The target is an effective electron mass of 0.480 mₑ, with a tolerance of 0.020 mₑ. We compute candidates from 10 crystals of three elements one after the other, using LDA in GPAW. We take the crystal structures as relaxed with r2SCAN and do not relax them again.

We take the band gap of each candidate from earlier calculations and collect it in the table below.

\begin{tabular}{lrr}
\hline
candidate & structure & band gap (eV) \\
\hline
YAgO2 & R-3m & 2.449 \\
Sc2GeS4 & Cccm & 0.700 \\
CsSnF3 & R3c & 3.556 \\
GeSnN2 & Ima2 & 0.756 \\
RbCdBr3 & cubic perovskite & 0.513 \\
GaB5As6 & Pmm2 & 0.307 \\
BeSO4 & F-43m & 5.985 \\
CdSnS2 & P-4m2 & 0.487 \\
ScAlN2 & Pca2\_1 & 1.627 \\
Li7NbAs4 & C2/c & 1.351 \\
\hline
\end{tabular}

Earlier results for crystals of three elements show that those with a larger band gap mostly have a larger effective electron mass. This guides the choice of the next candidate. The first candidate is CsSnF3, and its effective electron mass comes out as 0.713 mₑ. The result lies above the target. We move to a smaller band gap and choose YAgO2 (2.449 eV), which yields 0.594 mₑ. From a linear estimate through the last two points, the target lies at a band gap of about 1.389 eV. Li7NbAs4, at 1.351 eV, comes closest and returns 0.915 mₑ. Against the rule of thumb, Li7NbAs4 takes us further from the target, so the band gap alone does not decide. The search goes on. To lower the result, we pick GaB5As6, whose band gap is smaller at 0.307 eV. The calculation gives 0.290 mₑ. A linear estimate from the last two results places the target near a band gap of 0.624 eV. We take Sc2GeS4, the closest remaining candidate at 0.700 eV, and obtain 0.488 mₑ. That is within the tolerance, so the search has found its crystal.